At which biaxial strain in the (001) plane does the volume per atom of La2GaNi2As (Imm2) come to 20.62 Å³, within 0.01 Å³? I answered this with PBEsol calculations in VASP. The settings are limited to 0, +0.5, +1 and +1.5 %, so any run has to use one of them.

My first run was at 0 %. It gave 20.36 Å³. At this point the result was too low. It is known that stretching a crystal usually gives it more volume, and that told me which side to search on. The next setting was +0.5 %, with a result of 20.44 Å³. Following a straight line through the last two runs leads to about +1.62 %. The nearest available setting, +1.5 %, gave 20.62 Å³. Since this lies within the tolerance, no further runs were needed. The search took three runs in total.